Finding the strain along [0001] under uniaxial stress at which Mo2N (R-3m) reaches a target Fermi velocity

At which strain along [0001] under uniaxial stress does the Fermi velocity of Mo2N (R-3m) reach 4.115 ×10⁵ m/s, within 0.005 ×10⁵ m/s? Runs with PBEsol in Quantum ESPRESSO answer this. Only the settings -0.75, 0, +0.75 and +1.5 % are available for calculation, and no values in between can be run.

The first run, at +1.5 %, gives 4.093 ×10⁵ m/s. The opening run, at the extreme setting, gave a value below the target. That leaves settings on a single side, and 0 % came next, with a result of 4.133 ×10⁵ m/s. A linear estimate puts the target at roughly +0.67 %, so the next run is at +0.75 %, the closest setting. It gives 4.112 ×10⁵ m/s. Since the result is within the tolerance, the search ends.